For SiGe3 (P3m1), we search for the biaxial strain in the (0001) plane that gives a mean nearest-neighbour distance of 2.4465 Å, within 0.0010 Å, using PBEsol as implemented in the unnamed plane-wave code. We compute this quantity only at 0, +1, +2 and +3 %.

The first run, at 0 %, gives 2.4173 Å. So far the value is too low. The known trend that stretching a crystal usually moves its atoms apart points toward +1 %, and the run there produces 2.4277 Å. Drawing a straight line through the two latest results places the target at about +2.8 %. At the nearest setting, +3 %, we find 2.4467 Å. This result lies within the tolerance, and the search ends.